The minimum direct gap of KNa2Sb (Heusler) as a function of biaxial strain in the (001) plane

The aim here is to find the biaxial strain in the (001) plane that gives KNa2Sb (Heusler) a minimum direct gap of 2.581 eV, within 0.008 eV. I ran the calculations with GLLB-SC in GPAW 26.7.0. The structures used here had already been relaxed with PBEsol. Runs can be done at -1.6, -0.8, 0, +0.8 and +1.6 % and at no other setting.

The search began at +0.8 %, with a result of 2.451 eV.

The result lies below the target, but one run says nothing about the direction, so I added a run at -0.8 %. That gave 2.555 eV.

Closer, but not yet there. Going further, to -1.6 %, gave 2.576 eV.

This run meets the target. The answer is -1.6 %, with 2.576 eV, found in three runs.